Among 10 films with (0001) faces, we seek one whose ionisation energy equals 4.44 eV within 0.10 eV, evaluating the candidates one after another with PBEsol in VASP. Values of the band gap from earlier calculations are available for all candidates and appear in the table that follows.

| candidate | crystal structure | film | band gap (eV) |
|---|---|---|---|
| Si15P2N18(0001) | – | 7 Å, P at the surface | 1.5 |
| Se2C5O8(0001) | – | 8 Å, Se at the surface | 1.5 |
| Si(0001) | P6_3/mmc | 12.6 Å, H-capped | 0.6 |
| Si2SO3(0001) | – | 7 Å, S at the surface | 2.9 |
| Gd2SO2(0001) | – | 12 Å, S at the surface | 1.7 |
| YOF(0001) | R-3m | 6.3 Å | 4.8 |
| SiO2(0001) | P3_221 | 16.3 Å | 3.8 |
| Sr3GaN3(0001) | P6_3/m | 13.4 Å | 0.6 |
| Ge15As2N18(0001) | – | 8 Å, As at the surface | 0.9 |
| In2S3(0001) | R-3c | 5.9 Å | 1.3 |

Since earlier results for films with (0001) faces show a larger band gap mostly accompanying a higher ionisation energy, the search among them relied on this tendency. Starting with In2S3(0001), the calculated ionisation energy is 5.92 eV. Since the result lies above the target, we turn to a crystal with a smaller band gap, namely Si(0001) (0.6 eV), which yields 4.50 eV. The search thus ends with this crystal as the one that was sought.